Runs with PBEsol in the unnamed code are to find the biaxial strain in the (001) plane at which the volume per atom of ZrHfO4 (Pc) is 11.01 Å³, within 0.02 Å³. Only -2.4, -1.6, -0.8 and 0 % are available as settings.

The first setting, 0 %, gives 11.12 Å³. Because stretching a crystal usually gives it more volume and the current value is too high, −0.8 % is tried next. It gives 11.00 Å³. This is within tolerance, and the search ends after two runs. For exactly 11.01 Å³, interpolation between runs gives about −0.733 %.